For Ga3InTeSe3 (P3m1), the maximum zone-centre phonon frequency without LO shift depends on pressure. Which value gives 319.5 cm⁻¹, within 2.0 cm⁻¹? PBE+D3(BJ) calculations in the unnamed code decide. We may pick from 0, 1.5, 3 and 6 GPa. No other setting can be run.

First try: 0 GPa. This gives 288.3 cm⁻¹. Because the first run sat at the end of the range and came out too low, only one side can be searched. 1.5 GPa is tried next. It yields 296.9 cm⁻¹. The linear estimate from the last two runs is 5.4 GPa. Nearest to that is 6 GPa, which gives 318.9 cm⁻¹. It meets the tolerance. In total the search took three runs.